The aim is to find the strain along [010] under uniaxial stress at which the transverse strain of InAgBi (Imm2) reaches 0.379 %, within 0.080 %. This is determined by calculations with r2SCAN in VASP 6.6.1. The set of admissible settings is restricted to -2, -1, +1 and +2 %.

A first calculation is carried out at +2 %. It gives −0.746 %.

The present value is too low. As a crystal that is stretched in one direction usually shrinks across it, the appropriate next setting is +1 %. The calculation at this setting gives −0.393 %.

Fitting a straight line to the two most recent runs gives an estimate of about −1.2 %. The nearest setting that can be used is −1 %, where the result is 0.394 %.

As this lies within the tolerance, the search terminates here.